### Which biaxial strain in the (0001) plane gives Sb2Te3 (R-3m) the wanted mean nearest-neighbour distance

We look for the biaxial strain in the (0001) plane that brings the mean nearest-neighbour distance of Sb2Te3 (R-3m) to 3.0347 Å (tolerance 0.0007 Å), calculating with PET-MAD-S 1.6+D3(BJ) in UPET 0.3.1. Runs are restricted to -0.5, 0, +0.5 and +1 %, and no other settings can be requested.

At 0 %, the calculation gives 3.0250 Å.

Stretching a crystal usually moves its atoms apart. With the value so far too low, the search continues at +1 %, which yields 3.0343 Å. With 3.0343 Å at +1 %, the target of 3.0347 Å is reached after two runs.